Among 11 crystals that contain germanium, which one has a Debye temperature of 358 K? The tolerance is 20 K. Candidates are calculated one after another with PBE in CP2K. The known mean atomic mass of each candidate is given in the following table.

```
candidate   structure  mean atomic mass (u)
Zn2Ge2AsP3         C2                  55.5
SiGe2Pb         P-4m2                  95.1
ReGe2          I4/mmm                 110.5
ZrTaGe2          Pmmm                 104.4
GeSnO4          I-4m2                  42.6
SiGe5N8         F-43m                  35.9
Si3Ge5          P-43m                  55.9
SiGeO4          I-4m2                  27.5
HfSiGeSnO8       Cmm2                  43.8
Ge2SeS         P4/mmm                  64.1
Ge2Se3S            C2                  69.0
```

Earlier results indicate a rule for crystals that contain germanium. Those with a higher mean atomic mass mostly show a lower Debye temperature. The search relies on this rule. We start with SiGeO4. The calculation gives 737 K. Too high, so we move to a higher mean atomic mass. The candidate is Ge2Se3S, at 69.0 u. The calculation yields 183 K. From a linear estimate through the last two points, the target lies at a mean atomic mass of about 55.9 u. Si3Ge5, at 55.9 u, comes closest and returns 420 K. This is too high. A crystal with a higher mean atomic mass is next: Ge2SeS, with 64.1 u. It gives 366 K. This crystal fulfils the target of 358 K. The search is complete.